Searching crystals that contain silicon for a wanted band gap

In this exercise, the band gap of 14 crystals that contain silicon is calculated one at a time with PBE0@PBE in GPAW until one comes within 0.2 eV of 1.5 eV. Structures were not relaxed with the method used here but earlier, with PBE. Below, the known mean atomic mass of each candidate is listed:

```
candidate     structure  mean atomic mass (u)
Si2SnO6            C222                    30
ZnAg2SiSe4          I-4                    78
HfSiO4           P2_1/c                    45
Si6GeSn              P1                    45
Mg2SiGeO6            R3                    25
Si2GeSn2CN8          Pm                    35
HfSi2Ge3N8           Pm                    40
SiGe               Pmm2                    50
SiSn3O8            Immm                    43
ZrSiO4             P2/c                    31
ZrHfSi2Ge2N8         Pm                    42
Zr3Si3N8             Pm                    34
SiO2             P6_322                    20
SiGe5             I-4m2                    65
```

In earlier results for crystals that contain silicon, crystals with a higher mean atomic mass mostly show a smaller band gap. That is the rule used here to select candidates.

Starting with HfSi2Ge3N8, the result is 4.3 eV.

The result is too high, so the search moves to a higher mean atomic mass. For SiGe5, with 65 u, the value is 1.2 eV.

With the value below the target, SiGe is chosen for its lower mean atomic mass of 50 u. It yields 1.7 eV.

The search among the candidates therefore ends with this crystal, whose result lies within the tolerance.